## A target effective electron mass among crystals of space group Fmm2 that contain sulfur

Here we search among 8 crystals of space group Fmm2 that contain sulfur for one with an effective electron mass of 0.15 mₑ, within 0.02 mₑ. Each candidate is calculated in turn with PBE in VASP. Before starting, we gather the band gaps of the candidates from earlier calculations, as shown in the table below.

| candidate | band gap (eV) |
|---|---|
| Zn3CdSe2S2 | 1.2 |
| SiSnS4 | 1.7 |
| Zn4Cd4TeSeS6 | 0.8 |
| MgZnCd2Se2S2 | 1.3 |
| Zn2Cd2Se3S | 0.8 |
| Zn2Cd2SeS3 | 1.1 |
| Na3SbSe2S2 | 1.4 |
| Mg2Zn2TeSe2S | 1.7 |

For crystals of space group Fmm2 that contain sulfur, earlier results suggest that the effective electron mass is mostly larger where the band gap is larger. We let this guide the search.

Zn2Cd2Se3S goes first, with an effective electron mass of 0.08 mₑ.

The result is below the target, so we pick a crystal with a larger band gap. Zn2Cd2SeS3, at 1.1 eV, gives 0.12 mₑ.

From the last two results, a straight line reaches the target at a band gap of about 1.3 eV. We take MgZnCd2Se2S2 (1.3 eV), the nearest remaining candidate, and get 0.14 mₑ.

The value agrees with the target within the tolerance, and the search is complete after three runs.